The question for this part of the work was which of 15 crystals of space group Cm reaches a maximum zone-centre phonon frequency without LO shift of 185 cm⁻¹, within 30 cm⁻¹. We answered it with MACE-MPA-0 calculations in MACE, one candidate after another. The volume per atom of each candidate is known from earlier calculations and is listed in the table below.

```
candidate    volume per atom (Å³)
Ta5NbN3                      13.6
HfTaNb5N7                    11.2
MnZnCd2Te4                   34.1
Al4As2PN                     18.8
Ga7SbAs7P                    24.2
YAl3Ga2N6                    12.0
In3AgAu2Sn6                  25.5
Sc2HfGeO7                    13.9
Ta3V3B8                       9.6
HfTi2O5                      12.2
Sn4Se3S5                     25.3
Si3GeSn2                     25.4
La2SiGeO7                    15.6
HfTiV2O8                     12.9
GaIn4Sb4P                    32.6
```

Since earlier work on crystals of space group Cm found that a larger volume per atom usually accompanies a lower maximum zone-centre phonon frequency without LO shift, the candidates were chosen with this in mind. We began with HfTiV2O8 and obtained a maximum zone-centre phonon frequency without LO shift of 833 cm⁻¹. Since the value lay above the target, the next candidate was GaIn4Sb4P, which has a larger volume per atom of 32.6 Å³, and its calculation returned 309 cm⁻¹. This is too high, so we turned next to a crystal with a larger volume per atom, namely MnZnCd2Te4, whose volume per atom is 34.1 Å³. It gave 172 cm⁻¹. That matches the target of 185 cm⁻¹, and the search was complete.